### Which of the crystals of space group R-3m that contain ruthenium has the wanted density of states near the Fermi level

This search goes through 11 crystals of space group R-3m that contain ruthenium to find one with a density of states near the Fermi level of 0.72 states/eV per atom within 0.04 states/eV per atom. Candidates are calculated one by one using PBE in VASP. All structures used here were first relaxed with PBEsol. The table below lists the mean atomic mass of each candidate, which is already known.

```json
[
  {"candidate": "TiRuSi4", "mean atomic mass (u)": 43.55},
  {"candidate": "CoRu", "mean atomic mass (u)": 80.00},
  {"candidate": "RhRu", "mean atomic mass (u)": 101.99},
  {"candidate": "NiCuRu2", "mean atomic mass (u)": 81.09},
  {"candidate": "RuMo", "mean atomic mass (u)": 98.51},
  {"candidate": "IrRu", "mean atomic mass (u)": 146.64},
  {"candidate": "Al2Cu3Ru3", "mean atomic mass (u)": 68.48},
  {"candidate": "CoRuSi4", "mean atomic mass (u)": 45.39},
  {"candidate": "Ir3Ru4", "mean atomic mass (u)": 140.13},
  {"candidate": "PdRuSi4", "mean atomic mass (u)": 53.30},
  {"candidate": "Y2NiRu3", "mean atomic mass (u)": 89.95}
]
```

Within crystals of space group R-3m that contain ruthenium, earlier results link the two properties. Crystals with a higher mean atomic mass mostly have a higher density of states near the Fermi level, and we pick the next candidate with this in mind.

The search begins with NiCuRu2. Its density of states near the Fermi level is 1.25 states/eV per atom.

To bring the result down, we choose CoRuSi4, whose mean atomic mass of 45.39 u is lower. Its result is 0.36 states/eV per atom.

Drawing a straight line through the last two points, we expect the target near a mean atomic mass of 59.83 u. We pick PdRuSi4 (53.30 u), the nearest remaining, and get 0.34 states/eV per atom.

The result for PdRuSi4 breaks the rule of thumb, a reminder that the mean atomic mass is not the only factor. The search continues. Since the result is too low, the next candidate should have a higher mean atomic mass. We take CoRu (80.00 u) and get 1.35 states/eV per atom.

A straight line through the last two results puts the target at a mean atomic mass of about 63.35 u. Among the remaining candidates, Al2Cu3Ru3 comes nearest (68.48 u), and it gives 0.72 states/eV per atom.

Its value is close enough to 0.72 states/eV per atom, which makes it the crystal we wanted. The search took five runs.